### Finding the biaxial strain in the (001) plane at which SnSiO4 (Cmmm) has the desired minimum direct gap

At what biaxial strain in the (001) plane does the minimum direct gap of SnSiO4 (Cmmm) reach 1.691 eV, within 0.020 eV? This is determined by calculations with PBE in FLEUR MaX-R8.1. The runs are restricted to the settings -1.5, -0.75, 0, +0.75 and +1.5 %. Intermediate values cannot be computed.

A first run is made at 0 %. It gives 1.804 eV.

Since the result lies above the target and the direction is not yet known, a second run is made at −1.5 %, giving 2.042 eV.

A linear estimate through the two latest runs gives about +0.71 %. The run at the nearest setting, +0.75 %, yields 1.693 eV.

This is within the tolerance, and the search ends here.